This section searches 10 crystals that contain titanium for a density of states near the Fermi level of 0.712 states/eV per atom, within 0.020 states/eV per atom. Calculations are done individually with GPAW 26.7.0, using r2SCAN. Values of mean nearest-neighbour distance for each candidate, from earlier calculations, are listed below.

| candidate | structure | mean nearest-neighbour distance (Å) |
|---|---|---|
| Ti3NbSi2Ge2 | Pmmm | 2.61 |
| Ti2AlCu | Cmmm | 2.70 |
| TiSiN2 | R-3m | 1.98 |
| Ti2SeS | Imm2 | 2.52 |
| ZrTi2MoGe4 | C2/m | 2.59 |
| Ti3WSi4 | Pm | 2.46 |
| TiAg | CsCl type | 2.83 |
| TiAlO3 | R3c | 1.90 |
| Ti2AlCu | P2_1/m | 2.63 |
| TiNbSi2Ge2 | C2 | 2.58 |

Among crystals that contain titanium, a larger mean nearest-neighbour distance has mostly been found together with a higher density of states near the Fermi level in earlier results. This trend is used to select candidates.

The first candidate is Ti3NbSi2Ge2. Its density of states near the Fermi level comes out as 0.531 states/eV per atom. Since the value is below the target, TiAg is chosen next for its larger mean nearest-neighbour distance of 2.83 Å. It yields 0.710 states/eV per atom. This crystal is the one sought, and the search ends.